Reaching a target density in Cu7Rh (P-6m2) by varying the pressure

The aim is to find the pressure at which the density of Cu7Rh (P-6m2) reaches 8.97 g/cm³, within 0.03 g/cm³. Calculations with MACE-MPA-0 in MACE are used to answer this. Runs can be performed at 0, 2.5, 5, 7.5 and 10 GPa, and at no settings in between.

The first run, at 0 GPa, gives 8.35 g/cm³. At this point the result is too low. It is known that pressure raises the density. This points the search toward 2.5 GPa, where the value is 8.53 g/cm³. A straight line through the last two runs reaches the target at about 8.6 GPa. The nearest available setting is 7.5 GPa, which gives 8.84 g/cm³. According to a straight line through the previous two runs, the target lies at about 9.6 GPa. At 10 GPa, the setting closest to this, the calculation gives 8.98 g/cm³. The result lies within the tolerance, and the search is complete after four runs.